# A target formation energy among crystals of space group Pmc2_1

This section describes a search over 10 crystals of space group Pmc2_1. The target is a formation energy of -0.955 eV/atom, with a tolerance of 0.040 eV/atom, and each formation energy is computed with rev-vdW-DF2 in CP2K 2026.2, one candidate at a time.

For every candidate we already know the mean atomic mass, as listed below.

```
candidate    mean atomic mass (u)
TaNbAg2S6                    68.2
Pb2TeSe                     155.2
NbPt2Si3                     94.6
Cs2Sn2Br5Cl                  93.8
Mo2SeS3                      61.2
Sn2TeSe                     111.0
Ge2TeSe                      88.0
WMoTe3S                     115.8
TaNbAu2S6                    86.0
Li2TaNbS6                    48.0
```

For crystals of space group Pmc2_1, earlier calculations show that the formation energy is mostly higher where the mean atomic mass is higher. We made use of this trend when choosing candidates.

1. The search begins with TaNbAu2S6. Its formation energy is -0.714 eV/atom.
2. To bring the value down, we take TaNbAg2S6, which has a lower mean atomic mass (68.2 u). This gives -0.776 eV/atom.
3. Since the value is too high, the next choice is Mo2SeS3, with a lower mean atomic mass of 61.2 u. Its result is -0.941 eV/atom.

This crystal therefore meets the requirement, which completes the search after three runs.